The search covered 9 crystals of space group Pmm2, and the aim was a minimum direct gap of 0.56 eV, within 0.10 eV. The minimum direct gap was obtained for each candidate in turn with LDA in GPAW 26.7.0.

The table below lists the volume per atom of the candidates, taken from earlier calculations.

```
candidate	volume per atom (Å³)
Al4AsP3	20.634
Si7Ge	20.036
CaZr2PbO6	13.652
Al3InAsP3	21.704
ZrTiPb2O6	13.094
SrZr2PbO6	13.790
AlInSbP	26.115
SiGe	20.940
BaZr2PbO6	14.085
```

Among crystals of space group Pmm2, a larger volume per atom had mostly gone with a smaller minimum direct gap in earlier results. The choice of candidates followed this trend. The first crystal calculated was ZrTiPb2O6. Its minimum direct gap came out at 2.19 eV. This was too high, so a crystal with a larger volume per atom was taken next: Si7Ge, whose volume per atom was 20.036 Å³. It gave 0.54 eV. This crystal matched the target, and the search was complete after two runs.